At which strain along [100] under uniaxial stress does the effective hole mass of Mo4Se7S (Pm) reach 0.870 mₑ, within 0.007 mₑ? Calculations with PBE+D3(BJ) in GPAW answer this. Runs are available only at -2.4, -1.2, 0, +1.2 and +2.4 %.

The first run, at 0 %, gives 0.908 mₑ.

Since the value is too high and its trend unknown, the next run goes to -1.2 % and gives 0.946 mₑ.

A straight line through the last two runs reaches the target at about +1.2 %. The nearest available setting, +1.2 %, gives 0.872 mₑ.

The target of 0.870 mₑ is met within the tolerance, and the search is complete.